Which of 13 sulfur-doped crystals that contain selenium has a maximum gap near the Fermi level of 0.442 eV, within 0.040 eV? The maximum gap near the Fermi level is calculated with r2SCAN+D3(BJ) in VASP, one candidate at a time. Earlier calculations give the distance to the site's neighbours for each candidate, as follows.

| candidate | crystal structure | defect | mean distance to neighbours (Å) |
|---|---|---|---|
| BiSbTeSe2 | Cm | S-doped, cell of 30 atoms | 2.7264 |
| SiSe2 | Ibam | S-doped, cell of 36 atoms | 2.1395 |
| BiSb3Te3Se3 | R3m | S-doped, cell of 30 atoms | 2.6733 |
| SnSe2 | CdI2 type | S-doped, cell of 27 atoms | 2.6016 |
| MoSe2 | R3m | S-doped, cell of 36 atoms | 2.4033 |
| W3MoSe8 | P-6m2 | S-doped, cell of 36 atoms | 2.4070 |
| Sb4Te5Se | R3m | S-doped, cell of 40 atoms | 2.7047 |
| Ga2TeSe | P6_3mc | S-doped, cell of 32 atoms | 2.4095 |
| BiSeI | Pnma | S-doped, cell of 24 atoms | 2.7863 |
| HgSe | P3_221 | S-doped, cell of 24 atoms | 2.4133 |
| Se | P3_121 | S-doped, cell of 27 atoms | 2.2351 |
| ZrHf3Se8 | P2/m | S-doped, cell of 24 atoms | 2.5370 |
| AlSe | P-6m2 | S-doped, cell of 32 atoms | 2.3316 |

Among sulfur-doped crystals that contain selenium, those with a larger distance to the site's neighbours have mostly had a smaller maximum gap near the Fermi level in earlier results, and the search uses this.

1. Starting with S-doped HgSe gives a maximum gap near the Fermi level of 1.113 eV.
2. Too high. Next is a crystal with a larger distance to the site's neighbours: S-doped Sb4Te5Se, at 2.7047 Å. It gives 0.298 eV.
3. Following a linear estimate, the target should lie at a distance to the site's neighbours of about 2.6532 Å. No remaining crystal is closer to this than S-doped BiSb3Te3Se3, at 2.6733 Å. Its result is 0.426 eV.

This is within the tolerance, and the search stops at this crystal after three runs.